The biaxial strain in the (001) plane is sought at which CsPbI3 (P4/mbm) has a volume per atom of 44.959 Å³, within 0.200 Å³, using calculations with PBEsol in GPAW. No settings other than -4.5, -3, -1.5 and 0 % were accessible to the calculations.

A first calculation at -4.5 % gives 43.868 Å³. It is known that stretching a crystal usually gives it more volume. As the current value is too low, the next run uses -3 % and gives 44.952 Å³. This is close enough to the target, and two runs suffice.